Which of 8 films with (10-10) faces has a surface energy of 2.53 J/m², within 0.07 J/m²? To answer this, we run r2SCAN calculations in the unnamed plane-wave code, one candidate at a time.

The following table shows the mean nearest-neighbour distance of the candidates, which earlier calculations provide.

\begin{tabular}{lrrr}
\hline
candidate & crystal structure & film & mean nearest-neighbour distance (Å) \\
\hline
Pd2Te3(10-10) & R-3 & 8.1 Å & 2.6205 \\
AlAgO2(10-10) & R-3m & 5.8 Å & 1.8880 \\
MgGa3Ni4(10-10) & R-3m & 5.9 Å & 2.3964 \\
FeCo8Ni3(10-10) & P-31m & 3.7 Å & 2.3242 \\
AlP(10-10) & wurtzite & 6.7 Å & 2.2972 \\
Co2PdSi6(10-10) & P-3m1 & 13.1 Å & 2.2813 \\
TiS(10-10) & NiAs type & 11.3 Å & 2.4111 \\
TiPdGe(10-10) & P-62m & 13.2 Å & 2.5467 \\
\hline
\end{tabular}

For films with (10-10) faces, earlier results link a larger mean nearest-neighbour distance to a lower surface energy in most cases, and this guides the choice.

Our first calculation treats TiS(10-10) and gives a surface energy of 1.14 J/m². The value falls short of the target. We therefore try AlAgO2(10-10), which has a smaller mean nearest-neighbour distance of 1.8880 Å, and obtain 2.56 J/m². That is close enough to 2.53 J/m², and the search ends with this crystal.